## A worked search: volume per atom across crystals that contain cadmium

In this example we search 11 crystals that contain cadmium for one with a volume per atom of 23.71 Å³, within 0.70 Å³. Each candidate's volume per atom is calculated in turn with PBE in VASP 6.6.1.

Before we start, here is the mean atomic mass of each candidate, which is known in advance.

```json
[
  {"candidate": "Zn2CdHg2Te5", "structure": "Imm2", "mean atomic mass (u)": 128.23},
  {"candidate": "CdCoSb4", "structure": "P2_1/c", "mean atomic mass (u)": 109.73},
  {"candidate": "CsRbCd2F6", "structure": "Fm-3m", "mean atomic mass (u)": 55.72},
  {"candidate": "CdGeN2", "structure": "R3m", "mean atomic mass (u)": 53.26},
  {"candidate": "Be3Cd4Te6Se", "structure": "R3m", "mean atomic mass (u)": 94.37},
  {"candidate": "Zr4Cd5Co2", "structure": "P2/m", "mean atomic mass (u)": 94.98},
  {"candidate": "ZnCdTe2", "structure": "I-42d", "mean atomic mass (u)": 108.25},
  {"candidate": "ZnCd4Te2Se2S", "structure": "Cm", "mean atomic mass (u)": 96.02},
  {"candidate": "Mg2Zn3CdO6", "structure": "Cm", "mean atomic mass (u)": 37.76},
  {"candidate": "CaCd2P2", "structure": "P-3m1", "mean atomic mass (u)": 65.37},
  {"candidate": "MgCd3S4", "structure": "Pm-3m", "mean atomic mass (u)": 61.22}
]
```

For crystals that contain cadmium, earlier results suggest that the volume per atom is mostly larger where the mean atomic mass is higher. This is our guide in choosing the next candidate.

We start with CsRbCd2F6, whose volume per atom comes out as 18.63 Å³. Too low. Following the rule of thumb, we move to a higher mean atomic mass and try MgCd3S4 (61.22 u), which gives 20.18 Å³. If we draw a straight line through the last two results, the target falls at a mean atomic mass of roughly 73.75 u. The closest remaining candidate is CaCd2P2 (65.37 u), which gives 22.79 Å³. We are below the target, so we go to Be3Cd4Te6Se, whose mean atomic mass is higher at 94.37 u. This gives 29.32 Å³. It is worth pausing to see why we stop here. The guiding rule, together with what we have calculated, tells us that mean atomic mass ought to lie between 65.37 u and 94.37 u. When we check the remaining candidates, none of them does. The best result we obtained was for CaCd2P2, at 22.79 Å³, after four runs in all.